## The bulk modulus of crystals of space group Imm2 that contain selenium: looking for a match

Among 9 crystals of space group Imm2 that contain selenium, we are looking for one whose bulk modulus is 48.21 GPa, to within 1.00 GPa. Each candidate is calculated in turn with Stillinger-Weber in LAMMPS. For each candidate, the volume per atom is already known from earlier calculations. The values are collected in the following table.

```
candidate    volume per atom (Å³)
Zn2HgSeS2                  22.512
CdHg2Se2S                  26.973
Zn3Cd2Te4Se                29.298
ZnCd4Te3Se2                30.242
Zn3SeS2                    21.020
ZnCdHgSe3                  26.080
Hg5TeSe2S2                 27.862
Zn3TeSe2                   24.741
Zn7Se6S                    22.378
```

Earlier results show that, for crystals of space group Imm2 that contain selenium, the bulk modulus is mostly lower where the volume per atom is larger. This is the rule we use to pick candidates. Our first calculation is for ZnCdHgSe3, with a result of 56.62 GPa. We are too high, which points to a crystal with a larger volume per atom. With 27.862 Å³, Hg5TeSe2S2 fits, and it gives 54.09 GPa. The result is above the target. We therefore move to a larger volume per atom and try Zn3Cd2Te4Se (29.298 Å³), which gives 50.70 GPa. The value lies above the target, so we turn to ZnCd4Te3Se2, whose volume per atom of 30.242 Å³ is larger. It comes out at 48.26 GPa. This is the crystal we were looking for.